The goal was to identify which of 9 crystals of space group P3_121 has a minimum direct gap of 3.79 eV to within 0.20 eV. For this purpose, the minimum direct gap was calculated with PBEsol in Quantum ESPRESSO 7.5, one candidate after another.

Earlier calculations provide the mean nearest-neighbour distance for each candidate, and these values are collected in the following table.

| candidate | mean nearest-neighbour distance (Å) |
|---|---|
| ZrO2 | 1.9545 |
| InPO4 | 1.6281 |
| AlPO4 | 1.5722 |
| BPO4 | 1.4774 |
| GaPO4 | 1.5908 |
| GeS2 | 2.2361 |
| GeSe2 | 2.3887 |
| HfO2 | 1.9320 |
| BSbO4 | 1.5454 |

Among crystals of space group P3_121, earlier results indicate that a larger mean nearest-neighbour distance is mostly accompanied by a smaller minimum direct gap. This relation was used to select the next candidate.

The initial calculation, for BPO4, gives 7.21 eV. The value exceeds the target, and we therefore selected ZrO2, whose mean nearest-neighbour distance of 1.9545 Å is larger. Its calculation gives 4.76 eV. A straight line through the last two results puts the target at a mean nearest-neighbour distance of about 2.1434 Å. Of the candidates left, GeS2 comes nearest, with 2.2361 Å. It gives 1.84 eV. Taken together with the rule that guided the search, the results so far place the desired crystal at a mean nearest-neighbour distance between 1.9545 Å and 2.2361 Å. None of the candidates that remain untried falls within this interval, so the search ends here without a match. The closest value obtained was that of ZrO2, at 4.76 eV.